Search over biaxial strain in the (010) plane for Ba2SrTi3O9 (Amm2), target volume per atom 12.93 Å³ within 0.06 Å³, using MACE-MPA-0 in MACE. Only -4.5, -3, -1.5 and 0 % are available as settings.

Beginning at 0 %: 13.09 Å³. Value too high. Because stretching a crystal usually gives it more volume, the search moves to -3 %. Result: 12.51 Å³. A straight line through the last two results points to about -0.8 %. -1.5 % is the nearest setting and gives 12.79 Å³. The search ends with no setting in tolerance. The results for the neighbouring settings -1.5 % and 0 % bracket the target of 12.93 Å³. -1.5 % comes closest, at 12.79 Å³. Interpolating linearly between them gives about -0.8 %.

Each run made so far appears below, in the order it was made.

| strain (%) | volume per atom (Å³) |
|---|---|
| 0 | 13.09 |
| -3 | 12.51 |
| -1.5 | 12.79 |